Calculations with PBE+D3(BJ) in CP2K are used to answer one question: at which pressure does NaInCl4 (R-3m) reach a minimum direct gap of 2.44 eV, within 0.02 eV? The choice is restricted. Runs are possible at 0, 1.5, 3 and 4.5 GPa, and not at values in between.

We start at 0 GPa. The result is 2.22 eV.

The opening run, at one extreme of the settings, fell short of the target. Because of this, only settings on one side are left. We try 3 GPa next and obtain 2.44 eV.

That value is near enough to the target, so we stop after two runs.